Which of 12 crystals that contain selenium has a formation energy of -0.5420 eV/atom, within 0.0400 eV/atom? We calculate the formation energy one candidate at a time with PBE in CP2K 2026.2. Each candidate comes with a known mean atomic mass, listed below.

<table>
<tr><th>candidate</th><th>structure</th><th>mean atomic mass (u)</th></tr>
<tr><td>Bi2Sb2Te5Se</td><td>Pm</td><td>137.85</td></tr>
<tr><td>CdSe</td><td>wurtzite</td><td>95.69</td></tr>
<tr><td>MoSeO6</td><td>P4/mmm</td><td>33.86</td></tr>
<tr><td>Na2BiSbSeS3</td><td>Imm2</td><td>68.98</td></tr>
<tr><td>Ir3Se8</td><td>R-3</td><td>109.86</td></tr>
<tr><td>MgZn2Cd2Se5</td><td>C2/m</td><td>77.47</td></tr>
<tr><td>GaTlSeS</td><td>P4/mmm</td><td>96.28</td></tr>
<tr><td>Zn2SeS</td><td>P2_1/m</td><td>60.45</td></tr>
<tr><td>ScAgSe2</td><td>R3m</td><td>77.69</td></tr>
<tr><td>KNaLi2Se2</td><td>P4mm</td><td>38.98</td></tr>
<tr><td>Pb4Se3S</td><td>P4/mmm</td><td>137.22</td></tr>
<tr><td>KScHf2Se6</td><td>Amm2</td><td>91.49</td></tr>
</table>

Earlier results for crystals that contain selenium show that those with a higher mean atomic mass mostly have a higher formation energy, and this guides the choice.

Our first calculation, for MoSeO6, yields a formation energy of -0.7525 eV/atom. The last value lies below the target, so the next candidate needs a higher mean atomic mass. We choose Zn2SeS (60.45 u), which gives -0.5404 eV/atom. This crystal is the one the search looks for, so it ends here.